The task is to find the biaxial strain in the (001) plane at which Hf3W4Si5 (Cm) has a density of 11.49 g/cm³, within 0.02 g/cm³. I use PBE in SIESTA for the calculations. Runs are available at -1.5, -0.75, 0, +0.75 and +1.5 % and at no other setting.

At 0 %, the first result is 11.60 g/cm³. The value so far is too high. Since stretching a crystal usually lowers its density, I know which side to search on, and I try +0.75 % next. It gives 11.49 g/cm³. That is within the tolerance, which ends the search.